Finding the pressure at which PdPb2 (I4/mcm) reached a chosen volume per atom

For PdPb2 (I4/mcm), the pressure was varied to bring the volume per atom to 22.81 Å³, within 0.03 Å³. Each run was a PBEsol calculation in Quantum ESPRESSO. Because runs were possible at 0, 0.5, 1 and 1.5 GPa only, the search was restricted to this set of settings.

The first run, at 0 GPa, gave 22.87 Å³. At this point the value was too high. From physics, pressure lowers the volume per atom. Following this, 0.5 GPa was run next and gave 22.73 Å³. In the end no available setting worked. The target, 22.81 Å³, was between the values from 0 GPa and 0.5 GPa, and both missed the tolerance. The best of these was 0 GPa at 22.87 Å³. A linear fit between the two results suggested about 0.21 GPa.